Which of 10 crystals of space group Amm2 has a mean nearest-neighbour distance of 1.7119 Å, within 0.0400 Å? Candidates are calculated one at a time with PBEsol in Quantum ESPRESSO. Candidates and their known mean atomic mass:

```
candidate,mean atomic mass (u)
Ga2In2SbP3,73
ZrHf2Ti5N4,62
ScHf5FeSb2,137
ZnSiO3,28
Ta3VO10,54
Sr2TaBiO6,66
MnFeNi3Pd3,76
Hf3Ti3Al2Pt,103
Ta4NbN5,89
NbAlCo,60
```

Among crystals of space group Amm2, earlier results show that a higher mean atomic mass mostly goes with a larger mean nearest-neighbour distance. This guides the choice of candidates. The first candidate is NbAlCo, with a mean nearest-neighbour distance of 2.4828 Å. This is too high, so the next candidate has a lower mean atomic mass: ZnSiO3, with 28 u. It gives 1.7041 Å. This crystal is the one sought, and the search ends.